We wish to determine the strain along [0001] under uniaxial stress for which ZnTe (P6_422) has a mean nearest-neighbour distance of 2.6720 Å, allowing a tolerance of 0.0005 Å. Each trial is a calculation with PBEsol, carried out in the unnamed code. The admissible settings for a run are 0, +0.75, +1.5 and +2.25 %. No other values can be treated.

Starting at 0 %, we obtain 2.6625 Å. Because stretching a crystal usually moves its atoms apart, a result that is too low tells us on which side of the current setting to look. The next run uses +1.5 % and yields 2.6685 Å.

A linear estimate from the last two results places the target near +2.38 %. We therefore run at +2.25 %, the nearest setting available, and obtain 2.6718 Å. The result is within the tolerance, so the target of 2.6720 Å is met and no further runs are needed.